Problem: at which biaxial strain in the (0001) plane does the mean nearest-neighbour distance of CoNiO3 (R-3) reach 1.847 Å, within 0.002 Å? We answer this with calculations using PBEsol in VASP 6.6.1. The allowed settings are -4.5, -3, -1.5 and 0 %, and no others.

The first run is at 0 %. It gives 1.872 Å. The value so far is too high. We know that stretching a crystal usually moves its atoms apart. This tells us which side to search. The next setting is -1.5 %, and it gives 1.859 Å. A linear estimate from the last two runs gives about -2.9 %. The nearest setting we can use is -3 %. There the value is 1.848 Å. The result agrees with the target 1.847 Å within the tolerance. We stop after three runs.